For Ir (fcc), the volume per atom is to be brought to 14.05 Å³, within 0.05 Å³, by varying the isotropic strain. Calculations with PBE in the unnamed plane-wave code supply the values. No setting other than -1.3, -1.01, 0 and +3.48 % is available for a run.

Starting at -1.3 %, the calculation returns 13.95 Å³.

It is established that a stretched lattice has more volume per atom. With the value so far too low, the search continues at -1.01 %. The result is 14.07 Å³.

The target was 14.05 Å³. This result is within the tolerance, so no further run is needed.